Which of the 10 crystals of space group P3m1 reaches an effective electron mass of 0.094 mₑ, within 0.008 mₑ? We answer this by calculating candidates one at a time with WC in SIESTA. The crystal structures were relaxed beforehand with r2SCAN, a different method from the one used for these values. Below are the values of minimum direct gap for all candidates, as obtained in earlier calculations.

| candidate | minimum direct gap (eV) |
|---|---|
| Zn3HgS4 | 0.818 |
| Al3Ga3AsP5 | 1.416 |
| ScInN2 | 0.959 |
| Mg4TeSe3 | 1.685 |
| HfSiC2 | 1.151 |
| Sc2BN3 | 2.190 |
| Y3Sc2InN6 | 1.056 |
| Al2In4As5P | 0.333 |
| Zn4TeSe3 | 0.576 |
| Zn6Te3Se2S | 0.560 |

We let earlier results guide the search. For crystals of space group P3m1, those with a larger minimum direct gap have mostly shown a larger effective electron mass. The search begins with ScInN2, with an effective electron mass of 0.196 mₑ. The target lies lower, so we went to a crystal with a smaller minimum direct gap: Zn6Te3Se2S, at 0.560 eV, which gives 0.101 mₑ. This is within the tolerance, so this crystal is the one sought.